The task is to find, among 12 crystals that contain magnesium, a crystal with a density of 3.283 g/cm³ give or take 0.100 g/cm³. We work through the candidates one by one, using PET-MAD-S 1.6 in UPET 0.3.1.

For every candidate, the mean atomic mass is known in advance and listed below.

```
candidate       structure  mean atomic mass (u)
Na4MgTe2Cl2        I4/mmm                  49.2
SrMgH4             P4/mmm                  19.3
MgPbTeSe             Pmm2                 109.5
MgZn3O4            Pmc2_1                  35.6
MgSi2GeN4             I-4                  26.1
Mg2HfO4              Imma                  41.6
Ca3MgF8              Cmmm                  24.7
Rb2MgZnF6          P4/mmm                  37.5
MgHfSi2O7              C2                  33.7
MgIn                 Amm2                  69.6
MgSnN2               P3m1                  42.8
Mg3Zn2Cd3Se3S5         Cm                  58.6
```

We can use what earlier results tell us about crystals that contain magnesium. In these, the ones with a higher mean atomic mass mostly also have a higher density, and this steers the search. The first candidate is MgSi2GeN4, and its density comes out at 3.885 g/cm³. Too high. The next candidate should have a lower mean atomic mass, so we pick SrMgH4, with 19.3 u, and get 2.613 g/cm³. From a straight line through the previous two results, the target should sit at a mean atomic mass near 22.9 u. The best match left is Ca3MgF8, whose mean atomic mass is 24.7 u, and it gives 3.262 g/cm³. This crystal matches the target of 3.283 g/cm³, so the search ends after three runs.